# Adjusting biaxial strain in the (001) plane to reach a chosen density of states near the Fermi level in ScHf2Nb (Pmm2)

Goal: a density of states near the Fermi level of 1.00 states/eV per atom (within 0.01 states/eV per atom) for ScHf2Nb (Pmm2), to be reached by adjusting the biaxial strain in the (001) plane. All runs used PBE in VASP. Settings available for the runs: -3, -2, -1 and 0 %. Nothing in between could be run.

The series began at 0 %, with a result of 0.94 states/eV per atom.

The result of the first run, made at an end of the range of settings, was too low. That left only the settings on one side. -2 % was tried next and gave 1.00 states/eV per atom.

The search ended here, since the result was inside the tolerance. Total: two runs.